### Screening of crystals of four elements for a target effective electron mass

Among 12 crystals of four elements, one with an effective electron mass of 0.284 mₑ, within 0.030 mₑ, was sought. The effective electron mass was calculated for one candidate at a time with SIESTA at the BLYP level. Structural relaxation had been performed with r2SCAN before the calculations reported here.

Values of band gap from earlier calculations are collected below for all candidates.

| candidate | structure | band gap (eV) |
|---|---|---|
| BaHfSi3O9 | P-6c2 | 4.9 |
| SrCaCd4P4 | C2/m | 0.9 |
| SrAgSF | P4/nmm | 1.4 |
| AlGaAsP | Pmm2 | 1.7 |
| Na4Mg4SbP3 | Cm | 0.4 |
| SrAgSCl | P4/nmm | 1.4 |
| ZrHfSi2O8 | Imm2 | 3.0 |
| ScGe3H3O6 | R3m | 2.0 |
| MgZn3CdSe5 | Imm2 | 1.4 |
| HfSi2SnO8 | Imm2 | 2.9 |
| HfSi2PbO8 | Imm2 | 1.3 |
| Na4Mg4Sb3P | Cm | 0.6 |

Earlier results for crystals of four elements show that those with a larger band gap mostly have a larger effective electron mass. This is used to guide the choice of candidates.

For SrCaCd4P4, calculated first, the result was 0.102 mₑ. The value falls short of the target. Accordingly, SrAgSF, whose band gap is larger at 1.4 eV, was calculated next and yielded 0.340 mₑ. A linear estimate from the last two results indicated a band gap of about 1.3 eV. The nearest remaining candidate, HfSi2PbO8 (1.3 eV), yielded 0.285 mₑ. This crystal is therefore the one that was sought, and the search is ended.